The goal was to identify which of 11 crystals of space group Pmm2 has a density of 5.12 g/cm³ to within 0.30 g/cm³. For this purpose, the density was calculated with PBEsol in VASP, one candidate after another.

For all candidates, the mean atomic mass is available in advance and is summarized below.

```
candidate	mean atomic mass (u)
YAgTeS	89.11
SiGe2C	46.34
SiPbC2	64.83
Al3GaP4	34.32
CsRb5Au2Ge8	95.95
TaGe2Pb	133.35
CrW2MoC4	70.46
Cd4TeSe3	101.77
In2CuAu4Sn	149.97
BaCrTeS	87.25
NaLuHf2O6	65.09
```

Among crystals of space group Pmm2, earlier results indicate that a higher mean atomic mass is mostly accompanied by a higher density. This relation was used to select the next candidate. The search started with YAgTeS, whose density comes out as 6.03 g/cm³. The value exceeds the target, and we therefore selected BaCrTeS, whose mean atomic mass of 87.25 u is lower. Its calculation gives 5.25 g/cm³. This candidate is accordingly the crystal in question, which brought the search to an end.